The question here is at which pressure the lattice parameter a of LaP (rock salt) reaches 5.88 Å, within 0.01 Å. We answer it with calculations using PBEsol in Quantum ESPRESSO 7.5. Keep in mind that runs exist for 0, 2, 4 and 8 GPa only.

We start at 0 GPa, which gives 5.98 Å. We know that pressure usually shortens the lattice parameters. With the value too high, the next run uses 2 GPa and gives 5.93 Å. The last two runs, joined by a straight line, point to about 4.0 GPa. The nearest available setting is 4 GPa. It gives 5.89 Å. This is within the tolerance, so the search stops here.

All runs mentioned above appear in the table below, listed in the order in which they were made.

<table>
<tr><th>pressure (GPa)</th><th>a (Å)</th></tr>
<tr><td>0</td><td>5.98</td></tr>
<tr><td>2</td><td>5.93</td></tr>
<tr><td>4</td><td>5.89</td></tr>
</table>